Which of these 12 crystals of two elements has a maximum zone-centre phonon frequency without LO shift of 459.8 cm⁻¹, within 20.0 cm⁻¹? We calculate the maximum zone-centre phonon frequency without LO shift one candidate at a time, using r2SCAN+D3(BJ) in VASP. For every candidate, the mean atomic mass is known in advance. It is given below.

| candidate | structure | mean atomic mass (u) |
|---|---|---|
| BSe | P-3m1 | 44.9 |
| K2S | antifluorite | 36.8 |
| AgCl | rock salt | 71.7 |
| BeSe | P-3m1 | 44.0 |
| TeO2 | Aea2 | 53.2 |
| TiTe2 | CdI2 type | 101.0 |
| SnSb7 | R3m | 121.4 |
| AlSe | P-6m2 | 53.0 |
| SnC | rock salt | 65.4 |
| BeTe | P-3m1 | 68.3 |
| HgI | I4/mmm | 163.7 |
| Bi2S3 | R-3m | 102.8 |

Earlier results on crystals of two elements are used here. In that group, the maximum zone-centre phonon frequency without LO shift is mostly lower where the mean atomic mass is higher. BSe is calculated first and gives 1043.4 cm⁻¹. Too high. We choose SnSb7, with a higher mean atomic mass of 121.4 u. It gives 149.2 cm⁻¹. The last two results, on a straight line, point to a mean atomic mass of about 94.8 u. TiTe2 (101.0 u) is nearest and gives 275.4 cm⁻¹. A linear estimate puts the target at about 71.2 u in mean atomic mass. The nearest candidate left is AgCl, with 71.7 u. Result: 128.6 cm⁻¹. The result for AgCl moved away from the target, against the rule of thumb. The mean atomic mass does not decide alone. The search continues. Since the value is too low, we move to a lower mean atomic mass. The candidate is AlSe (53.0 u), which gives 465.2 cm⁻¹. This crystal fits the target 459.8 cm⁻¹. The search ends here, after five runs.